The question is at which share of Ca replaced by Cd the density of RbCaCl3 (cubic perovskite) reaches 3.228 g/cm³, within 0.060 g/cm³. This is answered by calculations with LDA in VASP. Calculations can be carried out at 0, 25, 50, 75 and 100 % only.

The initial run was done at 100 % and yields 3.829 g/cm³. A result that is too high at the edge of the range leaves only one direction open. Accordingly, 75 % was chosen next, giving 3.537 g/cm³. From a straight line through the two most recent results, the target should be met near 49 %. The run was made at 50 %, the nearest possible setting, giving 3.251 g/cm³. With this, the tolerance is satisfied and the search was stopped.